The task is to find which of 12 crystals of space group Imm2 has a mean nearest-neighbour distance of 2.21 Å, within 0.02 Å. We calculate the mean nearest-neighbour distance one candidate at a time with SevenNet-0 in SevenNet. The mean atomic mass is known beforehand for each candidate:

| candidate | mean atomic mass (u) |
|---|---|
| GaIn2As2N | 77 |
| Al4BSb2As3 | 59 |
| Ga3SbAsP | 73 |
| ScSn2BiO6 | 59 |
| ZrTaAlC3 | 56 |
| BaCaTi2O6 | 37 |
| Cd2HgS3 | 87 |
| ScTa2AlO8 | 47 |
| Cu2SiTe3 | 90 |
| YSc2In2N5 | 48 |
| YScGaN3 | 41 |
| NaLi2Lu3Rh3Sb3 | 103 |

Earlier results for crystals of space group Imm2 show that a higher mean atomic mass mostly goes with a larger mean nearest-neighbour distance. This guides the choice of the next candidate. The search begins with GaIn2As2N. Its mean nearest-neighbour distance comes out at 2.28 Å. The result exceeds the target. We move to a lower mean atomic mass and take Ga3SbAsP (73 u), which yields 2.47 Å. The result for Ga3SbAsP moves away from the target, against the rule of thumb, so mean atomic mass is not the only factor. The search continues. To bring the value down, we pick a crystal with a lower mean atomic mass, YSc2In2N5 at 48 u. It gives 2.31 Å. That is too high, so the next candidate has a lower mean atomic mass: YScGaN3, at 41 u. It gives 2.22 Å. The result lies within the tolerance, so this is the crystal we look for, found after four runs.